Task: find the pressure at which the volume per atom of ZrHf4O10 (C2/m) reaches 10.25 Å³, within 0.02 Å³. Each run calculates the volume per atom with PBEsol in VASP. Calculations can be run at 0, 2.5, 5 and 10 GPa and at no other settings.

Run 1 at 0 GPa: 10.60 Å³. The current value is too high. Since pressure lowers the volume per atom, the next run uses 2.5 GPa, which gives 10.51 Å³. The last two runs give a linear estimate of about 9.7 GPa, so the next run is at 10 GPa, the nearest available setting. It gives 10.24 Å³. This meets the target 10.25 Å³ within the tolerance. The search ends here, after three runs.